Out of 13 crystals of space group P-1, one is sought whose volume per atom equals 11.15 Å³ within 0.20 Å³. The volume per atom is computed candidate by candidate with PBE+U in VASP. The table below lists the candidates together with their mean atomic mass, which is already known.

<table>
<tr><th>candidate</th><th>mean atomic mass (u)</th></tr>
<tr><td>CrGeO3</td><td>34.5</td></tr>
<tr><td>ZrMnSiO5</td><td>31.8</td></tr>
<tr><td>LaMnW2O8</td><td>57.5</td></tr>
<tr><td>Na3Mn2FeO6</td><td>27.6</td></tr>
<tr><td>V2CdP4O14</td><td>26.8</td></tr>
<tr><td>Mn2NiO2F5</td><td>29.6</td></tr>
<tr><td>ScNi6O8</td><td>35.0</td></tr>
<tr><td>FeCoC2O6</td><td>23.5</td></tr>
<tr><td>MnAg3I6O18</td><td>51.0</td></tr>
<tr><td>Mn3FeCu3O8</td><td>36.0</td></tr>
<tr><td>Cs6MnGe2O8</td><td>66.2</td></tr>
<tr><td>Li3Ni4SnO8</td><td>31.4</td></tr>
<tr><td>VFe6AgO12</td><td>34.3</td></tr>
</table>

Among crystals of space group P-1, the mean atomic mass and the volume per atom mostly rise together, according to earlier results. The search uses this relation.

1. The search starts with FeCoC2O6, which gives 9.92 Å³.
2. Since the result is too low, a candidate with a higher mean atomic mass is chosen. Na3Mn2FeO6 has a mean atomic mass of 27.6 u and gives 11.16 Å³.

This crystal is therefore the one sought, and the search ends.